Biaxial strain in the (0001) plane needed for a target mean nearest-neighbour distance in WMoSe2S2 (P3m1)

Search over biaxial strain in the (0001) plane for WMoSe2S2 (P3m1). Goal: mean nearest-neighbour distance = 2.4423 Å within 0.0020 Å. Runs: r2SCAN+D3(BJ), the unnamed code. Runs are available only at -4.5, -3, -1.5 and 0 %.

At -1.5 %: 2.4360 Å. 0 % was chosen next because stretching a crystal usually moves its atoms apart and the value so far is too low. It gives 2.4462 Å. No setting meets the tolerance. -1.5 % and 0 % are neighbouring settings and the target of 2.4423 Å lies between their results, but neither is close enough. Closest: 0 %, at 2.4462 Å. Linear interpolation between the two reaches the target at about -0.6 %.